**A screen of crystals that contain strontium by effective electron mass**

Out of 13 crystals that contain strontium, which one has an effective electron mass of 0.67 mₑ (within 0.02 mₑ)? To find out, we calculated the effective electron mass for the candidates one after the other, using TASK in GPAW. For the crystal structures we relied on a previous relaxation done with r2SCAN.

From earlier calculations we already know the band gap for every candidate. These values are shown here:

```
candidate	band gap (eV)
SrAl2Bi2 (P6_3/mmc)	0.5
SrHfO3 (cubic perovskite)	5.2
SrSnO3 (cubic perovskite)	3.0
SrCaSn2O6 (Imm2)	3.6
SrAl2P2 (P6_3/mmc)	0.8
SrS (rock salt)	4.1
SrCaHf2O6 (Imm2)	5.6
SrZrO3 (cubic perovskite)	4.6
BaSrTi2O6 (P4/mmm)	2.6
Sr3Te2Se (P-6m2)	3.4
BaSrTaAlO6 (F-43m)	4.7
SrAl2As2 (P6_3/mmc)	0.9
Sr3SiO (Pm-3m)	0.7
```

Earlier results for crystals that contain strontium show that those with a larger band gap mostly have a larger effective electron mass. We used this to guide which candidate to try.

For SrAl2P2, our first candidate, we get an effective electron mass of 0.41 mₑ. The value is below the target, so we picked BaSrTi2O6, which has a larger band gap (2.6 eV). Its result is 0.67 mₑ. This crystal fits the target of 0.67 mₑ, and the search ends after two runs.